Goal: among 12 crystals that contain lead, one with a maximum zone-centre phonon frequency without LO shift of 778.1 cm⁻¹, within 30.0 cm⁻¹. Candidates run one by one with MACE-MPA-0 in MACE 0.3.16. The table gives the volume per atom of each candidate, taken from earlier calculations.

```
candidate	structure	volume per atom (Å³)
Pt4GePb	P-6m2	17.253
SiSnPbO6	P2	19.961
YPbPS	P4/mmm	24.814
PbSbO2	P6_3/mmc	19.132
CaTi2PbO6	I4mm	13.619
SnPb4Te5	C2/m	34.882
Pb3PN	Pm-3m	24.413
Li9Pb4	P6_3/mmc	20.543
BaSrHfPbO6	Pmm2	15.304
TaSnPb2O6	P4/mmm	14.172
Ge4SnPb3	P-43m	31.269
LaInRh2Pb	I4mm	23.645
```

The choice is guided by earlier results for crystals that contain lead: where the volume per atom is larger, the maximum zone-centre phonon frequency without LO shift is mostly lower.

1. Pb3PN first: 79.3 cm⁻¹.
2. That is too low, so the next candidate has a smaller volume per atom: CaTi2PbO6, with 13.619 Å³. It gives 784.6 cm⁻¹.

That meets the target. The search ends with this crystal after two runs.